For Al5GaIn2N8 (P3m1), the biaxial strain in the (0001) plane is sought at which the in-plane stress comes to 4.72 GPa, within 0.60 GPa. Each run is a calculation with PET-MAD-S 1.6 in UPET. The set of settings at which calculations were possible is limited to -1.6, -0.8, +0.8 and +1.6 %.

The starting point is +1.6 %, for which the calculation returns 5.79 GPa. At this stage the result is too high. It is known that more stretching needs more tensile stress, and the search therefore moves to +0.8 %. This setting gives 2.98 GPa. No setting satisfies the requirement. The target, 4.72 GPa, falls between the results obtained with the neighbouring settings +0.8 % and +1.6 %, and neither is within the tolerance. Setting +1.6 % comes nearest, with 5.79 GPa. Interpolating linearly between the two gives approximately +1.30 %.